# Crystals that contain nitrogen screened by formation energy

The search covers 12 crystals that contain nitrogen. Goal: a formation energy of -0.95 eV/atom, within 0.06 eV/atom. Each candidate is run separately with PBE in SIESTA.

Candidates and their volume per atom, from earlier calculations:

| candidate | structure | volume per atom (Å³) |
|---|---|---|
| Ga2PN | R3m | 16.4 |
| Al3Ga3P5N | Cm | 19.4 |
| Al2Ga2As3N | R3m | 21.1 |
| Ta5NbN6 | R3 | 13.2 |
| TiTaN2 | P-6m2 | 10.3 |
| ZrHfTi2N4 | R3m | 10.9 |
| Al2GaInN4 | Pm | 12.3 |
| ScAl2InN4 | Pm | 12.8 |
| Nb4CN4 | I4/m | 11.7 |
| Sn3N4 | I-43d | 15.4 |
| ZrCrN2 | P4/mmm | 11.0 |
| Hf5NbN6 | P-3m1 | 11.6 |

For crystals that contain nitrogen, a larger volume per atom has mostly come with a higher formation energy in earlier results, and the choice uses this. A first run on ZrHfTi2N4 returns a formation energy of -1.91 eV/atom. Too low. A crystal with a larger volume per atom comes next: Ga2PN, at 16.4 Å³. It gives -0.25 eV/atom. The last two points suggest, on a straight line, a volume per atom of about 14.1 Å³. With 13.2 Å³, Ta5NbN6 is the closest remaining choice, giving -0.96 eV/atom. Done in three runs: this crystal is the one that was looked for.